We now ask which of 12 crystals that contain antimony has a minimum direct gap of 1.96 eV, within 0.07 eV. The minimum direct gap is calculated with WC in GPAW 26.7.0, one candidate at a time. The crystal structures used here had been relaxed beforehand with PBEsol.

We already know the mean atomic mass of each crystal, and the table gives these values.

```
candidate	structure	mean atomic mass (u)
Al3SbAsP	Cm	51.43
Sr3SbN	Pm-3m	79.73
Al2GaSb2As	Cm	73.69
Ba2InSbS5	Cmc2_1	74.62
ScCdSbS	R3m	77.80
InAlSb2	P3m1	96.33
InAlSb2	Pmn2_1	96.33
Al2SbP	R3m	51.67
GaB3SbN3	R3m	33.24
NaSbO3	Cmcm	38.55
Al2InSb2As	Cm	81.20
TiCoSb	half-Heusler	76.19
```

In earlier results for crystals that contain antimony, crystals whose mean atomic mass is higher mostly have a minimum direct gap that is smaller. This gives us a reasonable order in which to try the candidates.

We start the search with Al2SbP and obtain 0.36 eV. We are below the target, and a crystal with a lower mean atomic mass comes next: GaB3SbN3, at 33.24 u. Its result is 2.94 eV. A linear estimate gives a mean atomic mass of about 40.24 u. Among the remaining candidates, NaSbO3 comes closest at 38.55 u. It gives 1.03 eV. So the search ends without a match. Taking the results so far together with the rule that guided the search, the crystal we want should have a mean atomic mass between 33.24 u and 38.55 u, yet none of the candidates we have not tried falls in that range. The closest we came was NaSbO3, at 1.03 eV.